Problem: which of 11 crystals of the Cu3Au type that contain palladium has a Fermi velocity of 2.8 ×10⁵ m/s, within 0.2 ×10⁵ m/s? The Fermi velocity is calculated with r2SCAN in the unnamed code, one candidate at a time. The volume per atom of each candidate is known from earlier calculations:

```
candidate,volume per atom (Å³)
LaPd3,18.536
MnPd3,14.854
FePd3,14.390
MgPd3,15.191
Cd3Pd,18.543
Ni3Pd,11.739
PdPt3,15.152
Au3Pd,16.834
InPd3,15.991
LuPd3,16.598
PdRu3,13.802
```

To choose the next candidate, use the trend seen earlier for crystals of the Cu3Au type that contain palladium: those with a larger volume per atom mostly have a higher Fermi velocity.

Candidate one, PdRu3, has a Fermi velocity of 5.3 ×10⁵ m/s. Since the value is too high, the search moves to a smaller volume per atom. The choice is Ni3Pd (11.739 Å³), which gives 2.9 ×10⁵ m/s. Ni3Pd meets the target with 2.9 ×10⁵ m/s, after two runs.